Searching among crystals with the cubic perovskite structure that contain oxygen for a crystal with a prescribed mean nearest-neighbour distance

The task is to identify, among 13 crystals with the cubic perovskite structure that contain oxygen, a crystal whose mean nearest-neighbour distance equals 2.215 Å within 0.007 Å. Calculations are performed with SevenNet-l3i5 in SevenNet for one candidate at a time.

Already available for every candidate is the mean atomic mass, listed in the following table.

\begin{tabular}{lr}
\hline
candidate & mean atomic mass (u) \\
\hline
SrRuO3 & 47.3 \\
BaGeO3 & 51.6 \\
KTaO3 & 53.6 \\
BaSnO3 & 60.8 \\
ZrGeO3 & 42.4 \\
TiGeO3 & 33.7 \\
GeSnO3 & 47.9 \\
TiSnO3 & 42.9 \\
SrSbO3 & 51.5 \\
LaNbO3 & 56.0 \\
HfGeO3 & 59.8 \\
GaInO3 & 46.5 \\
CaTaO3 & 53.8 \\
\hline
\end{tabular}

Since earlier results for crystals with the cubic perovskite structure that contain oxygen show a larger mean nearest-neighbour distance mostly accompanying a higher mean atomic mass, this relation serves as a guide in the search. The calculation for GaInO3, the first candidate, yields 2.087 Å. Since the result lies below the target, we turn to a crystal with a higher mean atomic mass, namely BaSnO3 at 60.8 u. It gives 2.267 Å. From the last two results on a straight line, the target lies at about 56.7 u in mean atomic mass. The run on LaNbO3 (56.0 u) gives 2.216 Å. This crystal thus meets the target within the tolerance, which concludes the search after three runs.